Search among sheets that contain sulfur for a target electron affinity

Target: an electron affinity of 3.846 eV (within 0.070 eV) among 8 sheets that contain sulfur. Candidates are calculated one at a time with PBE using CP2K 2026.2. Before these calculations, all structures had been relaxed with r2SCAN+D3(BJ). Earlier calculations give the band gap of each candidate, listed below.

| candidate | form | band gap (eV) |
|---|---|---|
| W2MoS6 | 2 layers | 1.2 |
| HfSeS | single layer | 0.9 |
| Hf2TiS6 | single layer | 0.7 |
| WMoS4 | single layer | 1.7 |
| HfSn3S8 | 2 layers | 0.8 |
| Hf3Se5S | 2 layers | 0.8 |
| WMoSe2S2 | single layer | 1.6 |
| HfTiS4 | 2 layers | 0.5 |

Earlier results for sheets that contain sulfur show that those with a larger band gap mostly have a smaller electron affinity. This trend guides the choice of candidates, and it applies only to sheets that contain sulfur.

1. Hf2TiS6 comes first and gives 5.679 eV.
2. The result exceeds the target. Next is WMoSe2S2, whose band gap is larger at 1.6 eV, and it gives 3.873 eV.

The value lies within the tolerance, so this crystal is the answer to the search.